Which of 15 crystals that contain strontium has an elastic constant C44 of 21 GPa, within 3 GPa? The elastic constant C44 is calculated with MACE-MPA-0 in MACE, one candidate at a time.

Earlier calculations have given the mean nearest-neighbour distance for every candidate. These values are collected below.

| candidate | structure | mean nearest-neighbour distance (Å) |
|---|---|---|
| SrTi2GeO6 | P4/mmm | 2.12 |
| Ba4SrO5 | I4/m | 2.68 |
| SrPBr | I4mm | 2.68 |
| Sr3Ti2RuO9 | P4/mmm | 2.13 |
| Sr4Bi2O | I4/mmm | 2.90 |
| SrInSn | P6_3/mmc | 3.08 |
| SrSi2Ge2 | P-3m1 | 2.61 |
| Sr2HfTaO6 | P4/mmm | 2.21 |
| SrO | rock salt | 2.60 |
| Sr2ZrTaO6 | P4/mmm | 2.22 |
| Sr3Ga2O6 | I4/mmm | 2.10 |
| SrLi3AuSb2 | R3m | 2.84 |
| Sr4As2O | I4/mmm | 2.75 |
| SrZnAl2As | P3m1 | 2.65 |
| BaSrHf2O6 | Fm-3m | 2.26 |

Earlier results for crystals that contain strontium show that a larger mean nearest-neighbour distance mostly goes with a lower elastic constant C44. This is used to guide the choice of candidates.

1. For Sr3Ti2RuO9, the first candidate, an elastic constant C44 of 77 GPa is calculated.
2. Too high a value calls for a larger mean nearest-neighbour distance, and Sr4As2O, with 2.75 Å, is calculated next, yielding 23 GPa.

The crystal looked for is thus identified, its result matching the target of 21 GPa.